# Volume per atom of MgZnO2 (P-6m2) as a function of biaxial strain in the (0001) plane, and where it meets the target

The task was to find, by calculation with PBEsol in VASP, the biaxial strain in the (0001) plane at which MgZnO2 (P-6m2) has a volume per atom of 11.18 Å³ within 0.02 Å³. I should say that runs are possible at -3, -2, -1 and 0 % and at nothing in between.

Starting at −1 %, the result was 11.07 Å³. The value so far is too low. Since stretching a crystal usually gives it more volume, the next setting belongs on the side that corrects this, so I tried 0 %, which gives 11.19 Å³. With 11.19 Å³ at 0 %, the target is met. In all, this took two runs.